Aim of this series: the share of Al replaced by Sc giving AlN (zinc blende) a density of 3.370 g/cm³ within 0.008 g/cm³, found from runs with optB86b-vdW in VASP. Only the settings 0, 25, 50, 75 and 100 % were available for runs.

The first run, at 50 %, gave 3.337 g/cm³.

Since the value was too low and one run gave no direction, the next run was placed at 75 %. Result: 3.372 g/cm³. This result was close enough to the target of 3.370 g/cm³, within the tolerance, and the search was finished.